For Zr3Ti2O10 (I4/mmm), the density is to be brought to 5.50 g/cm³, within 0.01 g/cm³, by choice of pressure. Each run is a calculation with rigid-ion Morse in LAMMPS. Runs can be carried out at 0, 1.5, 3 and 4.5 GPa and at no other setting.

A first calculation at 3 GPa returns 5.56 g/cm³.

The value so far is too high. Since pressure raises the density, the next run uses 0 GPa. It gives 5.50 g/cm³. This meets the target 5.50 g/cm³ within the tolerance. The search ends, having taken two runs.